Among 10 crystals that contain gallium, we looked for one with a minimum optical phonon frequency of 140.41 cm⁻¹, allowing 5.00 cm⁻¹, and evaluated the candidates one by one with PET-OMat-S+D3(BJ) in UPET. For each candidate the mean atomic mass was known beforehand, as the table shows.

```
candidate   structure  mean atomic mass (u)
YGa2InN4          I-4                    50
GaInSe2         P-3m1                    86
AlGa4InN6          R3                    42
GaInSe2         P-6m2                    86
GaIn4Sb2P3         Cm                    87
Ga2In3P5           C2                    64
ScAlGaN3         P3m1                    31
AlGaInN3         C2/m                    42
YGaN2           P-4m2                    47
AlGa2As3           Cm                    65
```

In earlier results for crystals that contain gallium, the minimum optical phonon frequency was mostly lower where the mean atomic mass was higher. The search uses this as a guide. The search began with GaInSe2 (P-6m2), with a result of 19.07 cm⁻¹. This is too low, so we turned to a crystal with a lower mean atomic mass: AlGa4InN6, whose mean atomic mass is 42 u, gives 126.27 cm⁻¹. A linear estimate from the last two results points to a mean atomic mass of about 36 u. Among those left, ScAlGaN3 (31 u) is closest, with a result of 135.91 cm⁻¹. This lies within the tolerance around the target of 140.41 cm⁻¹, so this crystal is the one sought, found after three runs.